## Exercise: finding a wanted electron affinity among films with (11-20) faces that contain phosphorus

The task is to find, among 9 films with (11-20) faces that contain phosphorus, a crystal with an electron affinity of 3.593 eV, within 0.040 eV. The electron affinity is computed for one candidate after another, using HSE06+D3(BJ) in VASP 6.6.1. Before these calculations, all structures had been relaxed with PBEsol.

Earlier calculations provide one number per candidate, the band gap. The table shows them.

| candidate | crystal structure | film | band gap (eV) |
|---|---|---|---|
| Al2PN(11-20) | R3m | 5.2 Å | 1.7 |
| AlTlAsP(11-20) | P3m1 | 6.2 Å | 1.0 |
| GaInAsP(11-20) | P3m1 | 8.1 Å | 2.1 |
| AlGaSbP(11-20) | P3m1 | 4.1 Å | 2.3 |
| AlGa3As2P2(11-20) | R3m | 9.8 Å | 1.5 |
| In2B2SbP3(11-20) | – | 7 Å, Sb at the surface | 1.0 |
| GaInSbP(11-20) | P3m1 | 8.4 Å | 1.7 |
| Zn2Si2Sb2AsP(11-20) | – | 8 Å, P at the surface | 0.9 |
| AlGaPN(11-20) | P3m1 | 3.5 Å | 3.6 |

For films with (11-20) faces that contain phosphorus, earlier results link the band gap to the electron affinity. A larger band gap mostly comes with a smaller electron affinity. The search follows this trend. Step 1: calculate AlTlAsP(11-20). The result is 4.532 eV. Too high. Next comes AlGaSbP(11-20), with a larger band gap of 2.3 eV. It yields 3.624 eV. This is within the tolerance. So this crystal is the one we were looking for.